I ask at which strain along [0001] under uniaxial stress the minimum direct gap of Si5Ge (P-3m1) reaches 1.07 eV, within 0.01 eV, and answer it with PBEsol calculations in GPAW. For this question I am restricted to runs at -2, -1, 0, +1 and +2 %.

A first calculation at 0 % yields 1.00 eV.

The value is below the target. A single run does not tell me the direction, so I try −1 % next and get 0.95 eV.

The linear estimate through the last two points is +1.4 %. Taking the nearest available setting, +1 %, I obtain 1.04 eV.

From the last two runs, a straight line points to about +1.7 %. At +2 %, the nearest available setting, the result is 1.07 eV.

This result lies close enough to 1.07 eV, and the search ends after four runs.